### Finding the biaxial strain in the (100) plane that gives TaNbCo6 (P4/mmm) a wanted strain normal to the plane

The aim is to find the biaxial strain in the (100) plane at which TaNbCo6 (P4/mmm) has a strain normal to the plane of 1.73 %, to within 0.30 %. Runs are made with SevenNet-0 in SevenNet 0.13.0. Possible runs are restricted to the settings -2.4, -1.2, +1.2 and +2.4 %.

A first calculation at +2.4 % gives -3.30 %. So far the result is too low. From physics we know that a crystal that is stretched in a plane usually gets thinner across it. Following that, the next run is at +1.2 %, which gives -1.66 %. Drawing a straight line through the last two points puts the target near -1.3 %. We run at -1.2 %, the closest setting, and get 1.71 %. This is within the tolerance, so the search stops here.

The table below lists all runs described above, in the order in which they were made.

```
strain (%)  normal strain (%)
2.4                     -3.30
1.2                     -1.66
-1.2                     1.71
```